We want to find, among 16 crystals that contain sodium, one whose minimum direct gap is 4.99 eV to within 0.20 eV. Each candidate is calculated in turn with HSE06 in the unnamed plane-wave code. Before these calculations, all structures were relaxed with PBEsol. Each candidate's mean atomic mass is known in advance, as shown in the following table.

```
candidate      structure  mean atomic mass (u)
KNa2CuO2            I4mm                 30.10
Na3Sb           P6_3/mmc                 47.68
Cs2NaCuO2           C2/m                 64.06
K2Na3Br5          I4/mmm                 54.67
NaLi2Sc3N3Cl3         Cm                 26.68
NaZnP             P4/nmm                 39.78
NaScZn4P4           P2/m                 45.34
NaInRe2O8            I-4                 53.19
KNa2AgO2            I4mm                 37.49
NaLaZr2O6         P4/mmm                 44.03
Na2Cu2TeO6          C2/m                 36.06
Na2TaNbO6         P4/mmm                 41.58
CsNa3S2             C2/m                 44.33
NaLi4F5           I4/mmm                 14.57
NaScZn4As4          P2/m                 62.92
NaInTe2           I4/mcm                 98.25
```

To pick candidates, we rely on what earlier results for crystals that contain sodium show: those with a higher mean atomic mass mostly have a smaller minimum direct gap. The first candidate is Na3Sb, and its minimum direct gap comes out as 1.05 eV. Below target. A candidate with a lower mean atomic mass is taken: NaLi4F5, mean atomic mass = 14.57 u, giving 10.24 eV. Drawing a straight line through the two latest results suggests a mean atomic mass of roughly 33.48 u. The closest remaining crystal is Na2Cu2TeO6, at 36.06 u, which yields 3.84 eV. A straight line through the last two results puts the target at a mean atomic mass of about 32.20 u. Of the remaining candidates, KNa2CuO2 comes nearest with 30.10 u, and it gives 3.71 eV. The result for KNa2CuO2 moved away from the target, against the rule of thumb, so the mean atomic mass is clearly not all that counts. The search continues. Because the result is too low, we choose NaLi2Sc3N3Cl3 next, whose mean atomic mass of 26.68 u is lower. Its value is 4.85 eV. This is the crystal we were looking for, so the search ends here, after five runs.